### Adjusting the share of Se replaced by S until GaSe (R3m) has the wanted lattice parameter c

You want to know what share of Se replaced by S brings the lattice parameter c of GaSe (R3m) to 8.0567 Å, give or take 0.0100 Å. I find out with HSE06+D3(BJ) in the unnamed code. Keep in mind that the setup allows 0, 25, 50, 75 and 100 % and nothing else.

Starting at 0 %, I get a value of 8.1149 Å. The first run was made at an extreme of the available settings, and the value obtained was too high. Only the settings on one side therefore remain, and 50 % is taken next. It gives 8.0348 Å. From the last two runs, a linear estimate gives about 36 %. The nearest available setting is 25 %, and there I get 8.0634 Å. This lies within the tolerance, so I stop the search.